To find which of 9 sulfur-doped crystals that contain oxygen has a maximum gap near the Fermi level within 0.070 eV of 1.581 eV, I calculated the candidates in turn with PBE, using the unnamed plane-wave code.

For each candidate, the change in volume per atom is known from calculations done before:

```
candidate	crystal structure	defect	change in volume (%)
SiO2	P6_322	S-doped, cell of 36 atoms	1.90
Mg2ZnO3	P-3m1	S-doped, cell of 54 atoms	3.16
Si2N2O	Cmc2_1	S-doped, cell of 40 atoms	2.14
LaClO	P4/nmm	S-doped, cell of 48 atoms	0.21
MgZn5O6	P3m1	S-doped, cell of 36 atoms	2.89
MgSeO4	Cmcm	S-doped, cell of 36 atoms	-1.47
TiO2	P4_2/mnm	S-doped, cell of 24 atoms	10.01
MgZn2O3	Pmm2	S-doped, cell of 48 atoms	2.36
ZrTi3O8	C222	S-doped, cell of 36 atoms	2.88
```

The choice was guided by earlier results on sulfur-doped crystals that contain oxygen: those with a larger change in volume per atom mostly have a smaller maximum gap near the Fermi level.

1. I started with S-doped MgSeO4, whose maximum gap near the Fermi level came out at 3.187 eV.
2. The result exceeded the target, and a candidate with a larger change in volume per atom was chosen, S-doped Mg2ZnO3 at 3.16 %. This gave 2.476 eV.
3. Joining the last two results with a straight line, I expected the target at a change in volume per atom of roughly 8.99 %. So I took S-doped TiO2 (10.01 %) and got 1.561 eV.

That makes this the crystal I was after, matching 1.581 eV closely enough.